Here we search for one setting. What pressure brings the volume per atom of Si3N4 (Fd-3m) to 8.069 Å³? We accept any result within 0.020 Å³. The runs use VASP with PBE+D4. The available settings are 0, 4, 8 and 16 GPa. No values in between can be computed here.

Run one, at 0 GPa, gives 8.266 Å³. We are too high at the moment. Recall that pressure lowers the volume per atom. This points us to 8 GPa, which gives 8.064 Å³. That is within the tolerance, so the search ends. For the exact target of 8.069 Å³, interpolation between the runs gives about 7.80 GPa.